For Al3SbAs2 (P3m1), which biaxial strain in the (0001) plane gives a volume per atom of 25.14 Å³ within 0.09 Å³? Calculations with PBE in VASP 6.6.1 decide. Only the settings -4.5, -3, -1.5 and 0 % are available for calculation.

At 0 %, the first run gives 25.69 Å³. The value so far is too high. Since stretching a crystal usually gives it more volume, the next setting is −3 %, on the side this indicates. It gives 24.55 Å³. The last two runs, joined by a straight line, put the target near −1.4 %. Run at −1.5 %, the closest available: 25.12 Å³. That meets the target of 25.14 Å³ within the tolerance, so no further run is needed.